At what isotropic strain does the pressure of CdS (zinc blende) come to -3.8 GPa, within a tolerance of 0.1 GPa? This is settled by calculations at the r2SCAN level in the unnamed plane-wave code. Calculations are, however, available only at +0.5, +1, +1.5, +2 and +2.5 %, so the answer must be drawn from these settings alone.

The first run, at +1.5 %, gives -2.4 GPa. It is known that compressing the lattice raises the pressure. As the result obtained so far is too high, the search moves accordingly to +2 %, where the value is -3.1 GPa. Taking the last two results to lie on a straight line gives an estimate of about +2.50 %, and the run is made at the nearest available setting, +2.5 %. It gives -3.8 GPa. This falls within the tolerance, and the search concludes after three runs.